The task is to find the pressure at which the lattice parameter c of Ta2NbAl12W (Pmmm) reaches 8.356 Å, within 0.020 Å. This is determined by calculations with PET-MAD-S 1.6 in UPET. Calculations are available only at the following settings: 0, 5, 10 and 20 GPa.

Run 1 at 10 GPa gives 8.255 Å. Pressure usually shortens the lattice parameters, and the value so far is too low. The next run accordingly uses 0 GPa and yields 8.444 Å.

A straight line through the last two runs reaches the target at about 4.7 GPa. The nearest available setting is 5 GPa, which gives 8.342 Å. This is within the tolerance, and the search ends.